To find which of 9 crystals that contain indium has a formation energy of -1.19 eV/atom within 0.09 eV/atom, we run LDA calculations in GPAW 26.7.0, one candidate at a time. For reference, the following table lists the volume per atom of each candidate, taken from earlier calculations.

```
candidate    structure  volume per atom (Å³)
AlGaIn2As4        Pmm2                24.640
LuIn3       Cu3Au type                22.090
In2Si2O7          C2/m                11.731
Y2AlInN4          P3m1                14.911
ZnInCuSe3           Cm                22.675
Al3InC3          P-6m2                13.198
InAu2Pd           P3m1                17.114
Sr2InSbO6       P4/mmm                13.153
ScInN2          P4/nmm                11.516
```

Among crystals that contain indium, earlier results indicate that the volume per atom and the formation energy tend to rise together. This is used to guide the choice.

1. The first candidate is Sr2InSbO6, with a formation energy of -2.42 eV/atom.
2. With the result below the target, we try InAu2Pd, whose volume per atom of 17.114 Å³ is larger. Its result is -0.12 eV/atom.
3. From a linear estimate based on the last two results, the target lies at a volume per atom of about 15.271 Å³. Among those left, Y2AlInN4 is nearest (14.911 Å³) and gives -1.23 eV/atom.

That makes it the crystal the search was after, and it ends after three runs.